BaAl2B2O7 (R32) with the biaxial strain in the (0001) plane varied to match a required in-plane stress

The exercise asked at which biaxial strain in the (0001) plane the in-plane stress of BaAl2B2O7 (R32) reached 4.1 GPa, within 0.6 GPa. Calculations with PBEsol in VASP 6.6.1 were used to answer it. Only -3, -1.5, +1.5 and +3 % were open to calculation, so the answer had to be chosen from among these values.

The search started with a run at +1.5 %, which gave 2.6 GPa. The result so far was too low. Since more stretching needs more tensile stress, the next run used +3 %, which gave 5.4 GPa. Between +1.5 % and +3 % there were no further settings to try. The target, 4.1 GPa, lay between their results, and both missed it by more than the tolerance. The closest result was 5.4 GPa, from +3 %. A linear interpolation reached the target at about +2.3 %.